### Finding the share of Sb replaced by P that gives Al2SbAs (R3m) a set shear modulus

Task: find the share of Sb replaced by P at which the shear modulus of Al2SbAs (R3m) reaches 40.76 GPa within 0.70 GPa, using PBEsol calculations in VASP. The available settings are 0, 33.3, 66.7 and 100 %, and no others.

The first run, at 33.3 %, gives 35.95 GPa. Too low, and one run shows no direction, so a second run follows at 100 %: 42.49 GPa. The target lies between the results at 33.3 % and 100 %, so 66.7 % comes next and gives 39.13 GPa. No setting meets the tolerance. 66.7 % and 100 % are neighbours whose results bracket 40.76 GPa, and the closer one is 66.7 % (39.13 GPa). Linear interpolation puts the target near 83 %.